Which of 8 crystals that contain tantalum has a density of states near the Fermi level of 1.4 states/eV per atom, within 0.1 states/eV per atom? I calculated the density of states near the Fermi level with LAK in VASP 6.6.1, one candidate at a time. I started from earlier calculations, which provide the mean nearest-neighbour distance of every candidate, as listed below.

| candidate | structure | mean nearest-neighbour distance (Å) |
|---|---|---|
| TaAu | P4/nmm | 2.8687 |
| Ta3Nb | Fm-3m | 2.9112 |
| TaCo2Ru | P4/mmm | 2.6529 |
| Ta2PC | P6_3/mmc | 2.3227 |
| TaN | rock salt | 2.2192 |
| Zr2HfTaSi4 | Pmm2 | 2.6853 |
| HfTi2TaSi4 | Pmmm | 2.6284 |
| HfTa2MoC4 | R3m | 2.2388 |

Earlier results for crystals that contain tantalum show that those with a larger mean nearest-neighbour distance mostly have a higher density of states near the Fermi level, and I used this to guide my choice. I started with TaN, which gives 0.4 states/eV per atom. Since the value is too low, I chose Ta3Nb, with a mean nearest-neighbour distance of 2.9112 Å, which is larger. The result is 1.3 states/eV per atom. With this, the search is over: this crystal is the one I was after.